At what biaxial strain in the (0001) plane does the strain normal to the plane of BaMg2Bi2 (P-3m1) come to -0.8 % (within 0.2 %)? To find out, we ran r2SCAN+rVV10 calculations in VASP. Only a fixed set of settings is available for runs, namely -3, -1.5, +1.5 and +3 %.

The first run, at -3 %, gives 1.8 %.

We know that a crystal that is stretched in a plane usually gets thinner across it. With the current value too high, that points toward -1.5 %, which comes out at 0.9 %.

A straight line through the last two runs reaches the target at about +1.3 %. The nearest available setting is +1.5 %, which gives -0.9 %.

The target of -0.8 % is met within the tolerance, and the search ends here.